Identifying a crystal among crystals of space group R-3m with a required effective electron mass

Among 10 crystals of space group R-3m, a crystal with an effective electron mass of 1.09 mₑ, within 0.03 mₑ, is sought. The candidates are calculated individually with GLLB-SC in GPAW. The crystal structures had been relaxed beforehand with PBEsol. Earlier calculations provide the minimum direct gap for every candidate, as given in the following table.

<table>
<tr><th>candidate</th><th>minimum direct gap (eV)</th></tr>
<tr><td>RbBiS2</td><td>3.074</td></tr>
<tr><td>BaPbS2</td><td>3.348</td></tr>
<tr><td>Sr2PCl</td><td>3.364</td></tr>
<tr><td>HgPtF6</td><td>3.690</td></tr>
<tr><td>Ba2PCl</td><td>2.778</td></tr>
<tr><td>YTlS2</td><td>3.779</td></tr>
<tr><td>InAgO2</td><td>2.062</td></tr>
<tr><td>Zr3Si3N8</td><td>3.136</td></tr>
<tr><td>Ca2PCl</td><td>3.390</td></tr>
<tr><td>Mg2PI</td><td>3.151</td></tr>
</table>

Earlier results for crystals of space group R-3m show that those with a larger minimum direct gap mostly also have a larger effective electron mass. This relation guides the choice of the next candidate. For the first candidate, Mg2PI, the effective electron mass comes out as 0.32 mₑ. The result is too low, so a crystal with a larger minimum direct gap is taken next: HgPtF6, with a minimum direct gap of 3.690 eV. It gives 1.08 mₑ. This crystal therefore meets the requirement, and the search concludes after two runs.